A search was made for the pressure that brought the transverse speed of sound of NaF (rock salt) to 3.56 km/s, within 0.01 km/s, using calculations with PBEsol in Quantum ESPRESSO 7.5. The calculations were restricted to 0, 1.5, 3, 4.5 and 6 GPa, and no other settings were available.

At 0 GPa, the initial calculation yielded 3.36 km/s. Since the first run already lay at an end of the range and fell below the target, the remaining choices lay on a single side. The search moved to 1.5 GPa, where the result was 3.43 km/s. From a linear estimate based on the last two runs, the target was expected at about 4.3 GPa. The next run, at 4.5 GPa, gave 3.52 km/s. A linear estimate from the last two runs placed the target near 5.8 GPa. The run was made at the closest available setting, 6 GPa, and gave 3.56 km/s. This met the target of 3.56 km/s within the tolerance, and no further runs were made.

All runs from the preceding account are collected in the table below, in chronological order.

```
pressure (GPa)  transverse speed of sound (km/s)
0                                           3.36
1.5                                         3.43
4.5                                         3.52
6                                           3.56
```